The search covers 8 crystals that contain molybdenum and seeks a formation energy of -0.2848 eV/atom, within 0.0700 eV/atom. Each step is one PBE calculation in VASP. Earlier calculations give the mean nearest-neighbour distance of each candidate:

```
candidate             mean nearest-neighbour distance (Å)
TiMo2SnS8 (C2/m)                                     2.44
Zr2VMoN4 (P4mm)                                      2.12
Li3ScMo2As2O14 (P-1)                                 1.80
NbMoTe3 (P2_1/m)                                     2.73
Mo6SnS8 (R-3)                                        2.44
ZrHfNb2MoN5 (Imm2)                                   2.19
W5MoN6 (P-6m2)                                       2.19
HfIrMo2O8 (C2/m)                                     2.01
```

In earlier results for crystals that contain molybdenum, mean nearest-neighbour distances and formation energies mostly rise together. A larger mean nearest-neighbour distance thus suggests a higher formation energy.

The search starts with HfIrMo2O8, which gives -1.9651 eV/atom. To raise the result, the next crystal has a larger mean nearest-neighbour distance: NbMoTe3, 2.73 Å, giving -0.2524 eV/atom. The search is over: this is the crystal sought. Total: two runs.